We looked for a crystal with a density of 6.010 g/cm³, give or take 0.200 g/cm³, among 10 crystals of space group I4_1/amd. Candidates were calculated one by one with revTPSS in VASP 6.6.1. We already have the mean atomic mass for all candidates, as shown here:

```
candidate,mean atomic mass (u)
CrB,31.40
WB,97.33
Si,28.09
SnO2,50.24
In,114.82
ZrO2,41.07
FeB,33.33
MoB,53.38
TiO2,26.62
HfO2,70.16
```

For crystals of space group I4_1/amd, earlier results point to a rule: a higher mean atomic mass usually means a higher density. That guides the choice of candidates. A first calculation for WB gives a density of 15.826 g/cm³. Since that is too high, we pick TiO2, whose mean atomic mass is lower at 26.62 u. Its result is 3.793 g/cm³. From the last two results, a straight line suggests a mean atomic mass of roughly 39.65 u. We try ZrO2 (41.07 u), the nearest remaining, and get 4.698 g/cm³. The last two results, joined by a straight line, point to a mean atomic mass near 62.02 u. Of the remaining crystals, HfO2 fits best (70.16 u). Its result is 8.321 g/cm³. A linear estimate from the last two results points to a mean atomic mass of about 51.60 u. The closest remaining candidate is SnO2, at 50.24 u, and it gives 5.997 g/cm³. That matches the target of 6.010 g/cm³, so the search ends here.